The task is to find the pressure at which the band gap of ZnSe (zinc blende) reaches 2.59 eV, within 0.01 eV. This is answered by calculations with B3PW91 in PySCF 2.15.1. Before these calculations, the structures were relaxed with PBEsol. A run may be performed at each of the settings 0, 0.5, 1, 1.5 and 2 GPa, but at no other setting.

The first run, at 1 GPa, gives 2.62 eV. The value is too high, but the direction in which to move is not yet known. A second run is therefore made at 1.5 GPa, giving 2.66 eV. The straight line through the two most recent results meets the target at roughly 0.62 GPa. At 0.5 GPa, the nearest setting available, the result is 2.59 eV. This is within the tolerance, and the search ends here.